Among 15 crystals of space group Cm, we looked for one with a transverse speed of sound of 3.15 km/s, allowing 0.06 km/s, and evaluated the candidates one by one with SevenNet-0 in SevenNet.

For each candidate the mean atomic mass was known beforehand, as the table shows.

| candidate | mean atomic mass (u) |
|---|---|
| LuGa3O6 | 48.0 |
| Zn2CuO3 | 40.4 |
| AlGaInAs3 | 72.7 |
| Al4In4P7N | 49.9 |
| VMo2Si5Ge | 50.7 |
| TiSiN2O | 24.0 |
| Ta2VMoO8 | 53.1 |
| CoNi4Pt3Si8 | 69.0 |
| AlGa2In3N6 | 49.6 |
| In6As5P | 91.2 |
| HfTi2VO8 | 37.8 |
| Co2CuRu | 70.6 |
| Hf2Ti3TaN6 | 63.8 |
| Mg3In2SiO8 | 32.8 |
| Al3In3SbAs4P | 73.2 |

The choice is guided by earlier results for crystals of space group Cm, in which a higher mean atomic mass mostly came with a lower transverse speed of sound.

For Al3In3SbAs4P, the first candidate, the transverse speed of sound is 2.22 km/s. The value is below the target, and the next candidate therefore has a lower mean atomic mass. For Al4In4P7N, with 49.9 u, the result is 2.74 km/s. A linear estimate from the last two results points to a mean atomic mass of about 31.5 u. Among those left, Mg3In2SiO8 (32.8 u) is closest, with a result of 3.43 km/s. A straight line through the last two results puts the target at a mean atomic mass of about 39.7 u. Of the remaining candidates, Zn2CuO3 (40.4 u) comes nearest, and it gives 2.21 km/s. Joining the last two results by a straight line suggests a mean atomic mass of roughly 34.5 u. The closest remaining candidate is HfTi2VO8, at 37.8 u, which yields 3.15 km/s. The result falls within the tolerance, so this is the crystal the search was looking for.